This workflow looks for the share of I replaced by Br that brings the volume per atom of RbAuI3 (C2/m) to 32.510 Å³, allowing a deviation of 0.300 Å³, and answers the question with PBEsol calculations in GPAW. No runs can be made between the listed settings, which are 0, 33.3, 66.7, 83.3 and 100 %.

A first calculation at 0 % yields 39.202 Å³. With the starting setting at the edge of what is available and its result above the target, the search can only proceed in one direction. It moves to 66.7 %, where the calculation returns 34.821 Å³. The last step moved the value in the right direction but not far enough, so the next run goes further, to 83.3 %, and gives 33.542 Å³. From the last two points, a linear estimate places the target at roughly 97 %. The run at 100 %, the closest setting on offer, returns 32.410 Å³. This meets the target within the allowed tolerance, and the search ends with four runs in total.